Which of 10 films with (010) faces that contain phosphorus has an ionisation energy of 4.98 eV, within 0.03 eV? To answer this, the candidates are calculated one at a time with r2SCAN in the unnamed plane-wave code. The structures used here come from an earlier relaxation with PBEsol.

Below, the band gap of each candidate is given. All values stem from earlier calculations.

| candidate | crystal structure | film | band gap (eV) |
|---|---|---|---|
| SbPO4(010) | P2_1/m | 7.3 Å | 4.41 |
| Ga2In2BiP3(010) | Cm | 10.2 Å | 0.91 |
| Ga3InSb2AsP(010) | Cm | 10.5 Å | 0.93 |
| Al3SbAsP(010) | Cm | 6.1 Å | 0.41 |
| Ga5InP6(010) | Cm | 11.7 Å | 1.30 |
| AlGa4InAs2P4(010) | Cm | 11.9 Å | 1.09 |
| AlGa4As4P(010) | Cm | 7.9 Å | 1.32 |
| GaInAsP(010) | Cm | 10.2 Å | 1.17 |
| AlBP2(010) | Cm | 6.6 Å | 1.07 |
| AlIn2SbP2(010) | Imm2 | 10.6 Å | 0.62 |

Earlier results for films with (010) faces that contain phosphorus show that those with a larger band gap mostly have a higher ionisation energy. This guides the choice.

The first calculation is for SbPO4(010). Its ionisation energy is 7.18 eV. This lies above the target. A crystal with a smaller band gap is tried next: AlIn2SbP2(010), at 0.62 eV. The result is 4.83 eV. A linear estimate from the last two results places the target near a band gap of 0.86 eV. The closest remaining candidate is Ga2In2BiP3(010) (0.91 eV). It gives 4.86 eV. This lies below the target. A crystal with a larger band gap is tried next: AlGa4InAs2P4(010), at 1.09 eV. The result is 5.44 eV. The result is too high. The next candidate is Ga3InSb2AsP(010), with a smaller band gap of 0.93 eV. It gives 4.99 eV. This crystal is the one sought. The search took five runs.